Shear strain between [001] and [110] as a control parameter for the minimum direct gap of SiC (zinc blende)

Calculations with PBE+D4 in CP2K 2026.2 are used to find the shear strain between [001] and [110] at which the minimum direct gap of SiC (zinc blende) is 4.70 eV, within 0.01 eV. Calculations can be carried out only at 0, +1.2, +2.4 and +3.6 %.

The search begins at +3.6 %, where the value is 4.51 eV.

The search began at an extreme of the available settings. The value obtained there was too low, which leaves only settings on one side. Of these, +1.2 % is taken next and gives 4.70 eV.

This value meets the target of 4.70 eV within the tolerance, and no further run is needed.